The strain along [1-100] under uniaxial stress at which the volume per atom of BN (P6_3/mmc) reaches 8.863 Å³, within 0.010 Å³, is sought by calculations with rev-vdW-DF2 in VASP. Calculations are available for -3, -2, -1 and 0 % only.

At 0 %, the first run yields 8.931 Å³.

It is known that stretching a crystal usually gives it more volume. As the current value is too high, -1 % is run next and gives 8.857 Å³.

This is within the tolerance, and the search is ended.